We are looking for a crystal among 14 sheets that contain hafnium with a band gap of 4.368 eV, give or take 0.040 eV. Each candidate is calculated in turn with PBE+D3(BJ) in VASP.

For each candidate, the mean nearest-neighbour distance is already known from earlier calculations:

| candidate | form | mean nearest-neighbour distance (Å) |
|---|---|---|
| ZrHfO4 | 2 layers | 2.10 |
| HfSn3Se4S4 | single layer | 2.62 |
| HfTaTe4 | single layer | 2.82 |
| HfPtS4 | 3 layers | 2.43 |
| ZrHfNbTe6 | single layer | 2.84 |
| ZrHf2TiS8 | single layer | 2.50 |
| HfTiSe4 | single layer | 2.59 |
| HfSn2S6 | 2 layers | 2.56 |
| ZrHf3Se7S | 2 layers | 2.63 |
| HfPt2Se5S | single layer | 2.51 |
| Hf2IBrN2 | turned 180°, I over N | 2.41 |
| Zr2Hf2Se3S5 | 2 layers | 2.57 |
| HfTiAs2Br2 | 2 layers | 2.59 |
| Hf4Te4SeS3 | 2 layers | 2.66 |

The choice is guided by a trend seen in earlier results for sheets that contain hafnium: the ones with a larger mean nearest-neighbour distance mostly have a smaller band gap.

1. We start with HfTaTe4, which gives 0.000 eV.
2. That is too low, so we pick a crystal with a smaller mean nearest-neighbour distance next: ZrHfO4, whose mean nearest-neighbour distance is 2.10 Å. It gives 4.385 eV.

So this crystal matches within the tolerance, and the search stops here.